# Finding the share of P replaced by Sb that gives GaP (zinc blende) a chosen volume per atom

To find the share of P replaced by Sb for which the volume per atom of GaP (zinc blende) is 26.08 Å³ (within 0.40 Å³), I ran a series of PBEsol calculations in VASP. Only 0, 25, 50, 75 and 100 % can be used as settings.

At 25 %, the first calculation yields 22.03 Å³. This is below the target, and a single run does not show which way to go, so I made a second run at 50 %. It gives 24.06 Å³.

A linear estimate from the last two points gives about 75 %, so I chose the nearest available setting, 75 %. This yields 26.23 Å³. The value is within the tolerance, so the search was complete after three runs.